The question is at which share of Zn replaced by Cd the lattice parameter a of HgZnTe2 (Cm) reaches 7.93 Å, within 0.01 Å. I answer it with r2SCAN calculations in VASP 6.6.1. The set of settings I can compute is fixed to 0, 33.3, 66.7 and 100 %, and no other setting can be checked.

I start at 0 %. The result is 7.74 Å. Because the starting setting was already at the edge of the range and its result was too low, the search can only move in one direction. I take 66.7 % and obtain 7.93 Å. The result lies within the tolerance. I end the search after two runs.